Which thickness of a film with (100) faces brings the density of states near the Fermi level of MgIn3 (I4/mmm) to 0.39 states/eV per atom, within 0.01 states/eV per atom, can be answered with PBE+D3(BJ) calculations in GPAW, and that is what was done here. These calculations start from structures that had already been relaxed with PBE. The choice is restricted to 4.6, 6.9, 9.2 and 11.5 Å, since those are the only settings at which runs can be made.

The first run, at 9.2 Å, gives 0.49 states/eV per atom. That is higher than wanted. To find out in which direction to move, a second run was done at 11.5 Å, with the result 0.39 states/eV per atom. The result is within the tolerance, which ends the search after two runs.